Maximum atomic spin moment of VWO4 (Cmmm) as a function of strain along [100] under uniaxial stress

The question addressed here is which strain along [100] under uniaxial stress gives VWO4 (Cmmm) a maximum atomic spin moment of 0.95 μB, with a tolerance of 0.01 μB. The answer is obtained from PBEsol calculations in Quantum ESPRESSO 7.5. Runs can be carried out at -3, -2, -1 and 0 % only.

The first run, at 0 %, gives 0.91 μB.
With the first run placed at the limit of the range and its value below the target, the choice of direction is fixed. The workflow proceeds to -1 %, for which the result is 0.95 μB.
As this lies within the tolerance, the search terminates here.